Which of 12 films that contain gallium has an electron affinity of 4.123 eV, within 0.030 eV? To find out, the electron affinity is calculated with LDA in VASP, one candidate at a time. Before these calculations, the crystal structures were relaxed with PBEsol. The following table lists the band gap of the candidates, known from earlier calculations.

| candidate | crystal structure | film | band gap (eV) |
|---|---|---|---|
| GaAlAs2(11-20) | R3m | 16.0 Å | 0.841 |
| ScGaHgO4(11-20) | R3m | 6.7 Å | 1.645 |
| GaInTe5(100) | I-4 | 11.9 Å | 0.927 |
| AlGaO3(100) | C2/m | 5.8 Å | 3.050 |
| GaN(10-10) | wurtzite | 5.5 Å | 1.895 |
| Ga2HgSe2(010) | C2/m | 9.3 Å | 0.746 |
| GaInAsN(11-20) | P3m1 | 7.5 Å | 0.535 |
| LiGaO2(001) | I4_1/amd | 8.5 Å | 1.425 |
| La2AlGaO6(100) | I4/m | 10.8 Å | 3.238 |
| GaTlTe2(101) | I4/mcm | 7.9 Å | 0.777 |
| GaAlN2(11-20) | P3m1 | 6.3 Å | 2.227 |
| Al2GaIn2As5(010) | Cm | 8.3 Å | 1.057 |

The search is guided by earlier results for films that contain gallium, in which a larger band gap usually came with a smaller electron affinity.

For GaTlTe2(101), the first candidate, the result is 4.173 eV.

That is too high, so the next candidate should have a larger band gap: GaAlAs2(11-20), at 0.841 eV. It gives 4.463 eV.

Against the rule of thumb, GaAlAs2(11-20) takes us further from the target. The band gap is evidently not the only thing that counts, and the search continues. Since the result is too high, the search turns to ScGaHgO4(11-20), whose band gap is larger at 1.645 eV. Its result is 5.004 eV.

The value for ScGaHgO4(11-20) moves the wrong way, showing that more than band gap matters. The search carries on. Since the result is too high, the search turns to AlGaO3(100), whose band gap is larger at 3.050 eV. Its result is 4.119 eV.

The value lies within the tolerance, which makes this crystal the answer to the search.